The aim was to find the biaxial strain in the (0001) plane that brings the in-plane stress of TiWCN (P-3m1) to 4.317 GPa, within 1.000 GPa. I calculated it with SevenNet-l3i5 in SevenNet. I can only run the calculation at the following settings: -1.5, -0.75, +0.75 and +1.5 %.

The first run, at +1.5 %, gives 8.330 GPa. So far the value is too high. Since more stretching needs more tensile stress, I moved to +0.75 %, which gives 4.357 GPa. I accepted this value, since it lies within the tolerance, and made no further runs.